Calculations with PBE in CP2K serve to find the strain along [100] under uniaxial stress that brings the effective electron mass of NaAgH2O2 (P2_12_12) to 1.646 mₑ, to within 0.009 mₑ. Before these calculations, the geometries were relaxed with PBEsol. Calculations are available only at 0, +1, +2 and +3 %, so the answer must be chosen from these settings.

The search begins at +1 % with a value of 1.672 mₑ.

With the value above the target and no slope available from one run, a second run is made at +2 %, giving 1.627 mₑ.

Between the neighbouring settings +1 % and +2 % the result crosses 1.646 mₑ, but no available setting lands within the tolerance. The closest is +2 %, at 1.627 mₑ. A linear estimate puts the crossing at about +1.6 %.